**Searching among crystals that contain tin for a chosen density**

Among 15 crystals that contain tin, the aim is one with a density of 7.18 g/cm³, give or take 0.10 g/cm³. The density is calculated with rev-vdW-DF2 in VASP for one candidate after another. Each candidate comes with a known mean atomic mass, shown in the following table.

```
candidate          mean atomic mass (u)
SnPbTeSe (R3m)                      133
Cd2CuSn3O6 (P4mm)                    62
CuGe2SnTe5 (P3m1)                   107
Cu2Ag5Sn5 (P3m1)                    105
Sn6C (P-31c)                        103
CuSn2O3 (P4/nmm)                     58
PtSn2Se5S (Cm)                       95
PtReSnS6 (P3m1)                      77
HfSn2SeS5 (Cm)                       73
Si2Sn3C3 (P3m1)                      56
CdGe2SnO4 (P4mm)                     55
ZrTi2SnS8 (P2)                       47
TiSnTe4 (P-3m1)                     113
CuAu2Sn (P-6m2)                     144
TiSiSnC (Pmm2)                       52
```

For crystals that contain tin, earlier calculations suggest that the density is mostly higher when the mean atomic mass is higher. The choice of candidates follows that trend.

A calculation for PtReSnS6 opens the search and yields 6.47 g/cm³. To bring the value up, a crystal with a higher mean atomic mass is chosen: PtSn2Se5S, at 95 u. It gives 6.40 g/cm³. The rule of thumb fails for PtSn2Se5S, whose result moves away from the target. Something besides mean atomic mass matters, so more candidates follow. Since the value is below the target, CuGe2SnTe5 follows, its mean atomic mass of 107 u being higher. It returns 6.64 g/cm³. Going by a straight line through the last two results, the target should sit at a mean atomic mass of about 134 u. Next comes SnPbTeSe (133 u), giving 7.18 g/cm³. This crystal fits, and the search ends here.